We want the in-plane stress of HfSnTe2S2 (Imma) to come to 0.61 GPa, within 0.10 GPa, by changing the biaxial strain in the (001) plane. Calculations with r2SCAN in VASP show when it does. The choice is limited to -2.4, -1.2, +1.2 and +2.4 %, the only settings at which runs can be made.

The first run, at +2.4 %, gives 1.08 GPa.

The value is too high. Since more stretching needs more tensile stress, the next setting to try is +1.2 %, which gives 0.57 GPa.

The result is within the tolerance, so no more runs are needed. The search took two runs.